Using VASP with PBEsol, we searched for the biaxial strain in the (001) plane that brought the mean nearest-neighbour distance of TiAl2 (Cmmm) to 2.7167 Å, within a tolerance of 0.0030 Å. Only the settings -1.5, -0.75, 0, +0.75 and +1.5 % were available for the calculations.

The first run, at 0 %, gave 2.7112 Å.

The next step followed from the fact that stretching a crystal usually moves its atoms apart. Given that the value so far was too low, +0.75 % was evaluated and produced 2.7250 Å. Although the target of 2.7167 Å lay between the results for the neighbouring settings 0 % and +0.75 %, neither was within the tolerance, and the search therefore found no suitable setting. The best result was 2.7112 Å, for 0 %. Interpolating linearly between the two gave an estimate of about +0.30 %.